Out of 9 crystals with the Heusler structure, we want the one with a maximum zone-centre phonon frequency without LO shift of 243 cm⁻¹ within 5 cm⁻¹. The maximum zone-centre phonon frequency without LO shift comes from PET-MAD-S 1.6 calculations in UPET, done candidate by candidate. For every candidate we already know the mean atomic mass. It is listed below.

| candidate | mean atomic mass (u) |
|---|---|
| ScAg2Au | 114.4 |
| LiGa2Ge | 54.8 |
| ScGa2Au | 95.3 |
| IrWGe2 | 130.3 |
| NbWMo2 | 117.2 |
| Ti2TaW | 115.1 |
| LiAg2Pb | 107.5 |
| ZnAg2Sn | 100.0 |
| LaTlHg2 | 186.1 |

Earlier results for crystals with the Heusler structure show that those with a higher mean atomic mass mostly have a lower maximum zone-centre phonon frequency without LO shift. We use this to guide the choice among the candidates.

First up is ZnAg2Sn, with a result of 112 cm⁻¹. Since we fell short, we look for a lower mean atomic mass. LiGa2Ge, at 54.8 u, gives 246 cm⁻¹. This is close enough to the target of 243 cm⁻¹, and the search ends with this crystal after two runs.